### Searching crystals that contain indium for a wanted minimum direct gap

Which of 13 crystals that contain indium has a minimum direct gap of 2.8 eV, within 0.1 eV? We calculate the minimum direct gap with PBE+D3 in GPAW 26.7.0, one candidate at a time. Earlier calculations give the formation energy of each candidate:

| candidate | formation energy (eV/atom) |
|---|---|
| GaInSeS (P3m1) | -0.60 |
| In4Se3S (P3m1) | -0.56 |
| Ga3InP4 (P-43m) | -0.38 |
| AlGa2InAs4 (Pm) | -0.35 |
| AlInO3 (R32) | -2.24 |
| GaInSeS (P-6m2) | -0.59 |
| InSe (P-6m2) | -0.54 |
| GaInSeS (R3m) | -0.61 |
| AlIn2As3 (P3m1) | -0.31 |
| AlInS3 (R32) | -0.88 |
| In2SeS (P6_3mc) | -0.58 |
| Ga3InN4 (P-43m) | -0.31 |
| GaInS2 (P-6m2) | -0.66 |

In crystals that contain indium, formation energy and minimum direct gap mostly move in opposite directions: a higher formation energy goes with a smaller minimum direct gap. Earlier results show this, and we use it here. We calculate Ga3InP4 first. It gives 1.1 eV. Too low. We move to a lower formation energy and pick AlInO3, whose formation energy is -2.24 eV/atom. This gives 2.8 eV. This crystal meets the target of 2.8 eV. The search ends after two runs.